For Al2NiRu (P4/mmm), I want to know at which biaxial strain in the (001) plane the volume per atom equals 13.042 Å³ to within 0.030 Å³. I run UPET with PET-OMat-S at a series of settings to find out. I have set up calculations at 0, +1, +2 and +3 % only. Settings between these values are not possible.

I started at 0 %, which gives 12.864 Å³. The value so far was too low. Since stretching a crystal usually gives it more volume, I moved to +2 %, on the side this points to, and obtained 13.204 Å³. A straight line through the last two runs reaches the target at about +1.0 %. The nearest available setting is +1 %, which gives 13.028 Å³. This is within the tolerance, so I stopped the search after three runs.